The aim is to locate the pressure for which the lattice parameter a of LaTaTe (P4/nmm) comes to 3.9954 Å within 0.0060 Å, using MACE-MPA-0 in MACE. The choice is restricted to 0, 2, 4 and 8 GPa, since those are the only settings at which runs can be made.

Starting at 2 GPa, the calculation yields 4.0301 Å.
At this point the result is too high. We know that pressure usually shortens the lattice parameters, so the search moves to 4 GPa, and that run gives 3.9982 Å.
That is within the tolerance of the target, so the search stops here.